Search over biaxial strain in the (0001) plane for a target mean nearest-neighbour distance in Cd2TeSe (P3m1)

At which biaxial strain in the (0001) plane does the mean nearest-neighbour distance of Cd2TeSe (P3m1) come to 2.696 Å, within 0.002 Å? PBEsol calculations in VASP were used to find out. Runs were possible only at -1.5, 0, +1.5 and +3 %.

The search started at 0 %, which gave 2.683 Å. The last result was too low. The next setting, +1.5 %, was chosen on the side indicated by the fact that stretching a crystal usually moves its atoms apart. It gave 2.696 Å. That value lay within the tolerance, and the search was closed.